## Dependence of the strain normal to the plane of HfTi3O8 (P-4m2) on biaxial strain in the (100) plane

Calculations with PBEsol in VASP are used to find the biaxial strain in the (100) plane at which the strain normal to the plane of HfTi3O8 (P-4m2) is -0.4 %, within 0.1 %. Runs can be performed at -1, -0.5, +0.5 and +1 % and at no other settings.

A first calculation at -1 % gives 0.8 %. The current value is too high. It is known that a crystal that is stretched in a plane usually gets thinner across it. The search therefore moves to +0.5 %, which yields -0.4 %. With this result inside the tolerance, the search ends.